# The elastic constant C11 across crystals of space group R-3c: finding a match

Which of 13 crystals of space group R-3c has an elastic constant C11 of 101.47 GPa, give or take 7.00 GPa? To answer this, we calculate the elastic constant C11 of one candidate after another, using MACE-MPA-0 in MACE. From earlier calculations we know the volume per atom of each candidate, and these values are collected in the table that follows.

| candidate | volume per atom (Å³) |
|---|---|
| AlInO3 | 10.3 |
| AlGaS3 | 18.7 |
| TlBO3 | 12.1 |
| YTiO3 | 11.8 |
| Cu5W | 12.6 |
| AlGaSe3 | 22.7 |
| Sc2O3 | 12.0 |
| ScAlO3 | 9.6 |
| ScGaO3 | 12.0 |
| ScInO3 | 12.8 |
| ScBO3 | 10.3 |
| LiNbS3 | 20.0 |
| LiBiO3 | 12.5 |

Earlier results for crystals of space group R-3c show that those with a larger volume per atom mostly have a lower elastic constant C11, and we use this to guide the choice of candidates. Our first choice is Cu5W. Its elastic constant C11 is 278.81 GPa. The result lies above the target. Following the rule of thumb, we pick a crystal whose volume per atom is larger, namely LiNbS3 (20.0 Å³), and obtain 113.17 GPa. Too high. A crystal with a larger volume per atom should bring us closer, so we try AlGaSe3 with 22.7 Å³, which gives 100.46 GPa. The search among the crystals is complete, since this one meets the target of 101.47 GPa.